We seek the pressure at which KYS2 (R-3m) has a band gap of 2.27 eV, to within 0.01 eV, and determine it with PBE calculations in CP2K. Calculations are available only at the following settings: 0, 2, 4 and 6 GPa.

The first run, at 0 GPa, gives 2.35 eV. A value that is too high at the very edge of the range leaves only one side to search. Of the settings on that side, 4 GPa comes next. It gives 2.18 eV. A straight line through the last two points meets the target at about 1.9 GPa. The nearest available setting, 2 GPa, yields 2.27 eV. That is within the tolerance, and the search stops here.

The following table summarizes the runs just described, listed in the order in which they were made.

| pressure (GPa) | band gap (eV) |
|---|---|
| 0 | 2.35 |
| 4 | 2.18 |
| 2 | 2.27 |